Target: a lattice parameter b of 3.0868 Å for MgGeO2 (Amm2), with a tolerance of 0.0030 Å. We vary the pressure and calculate each case with PET-OMat-S in UPET 0.3.1. The settings we can actually compute are 0, 5, 10 and 15 GPa, and no others.

At 0 GPa the result is 3.1312 Å.

The current value is too high, and pressure usually shortens the lattice parameters. So the next run uses 10 GPa. The result is 3.0862 Å.

That is inside the tolerance. No further runs are needed.

Exactly 3.0868 Å lies, by interpolation, at about 9.87 GPa.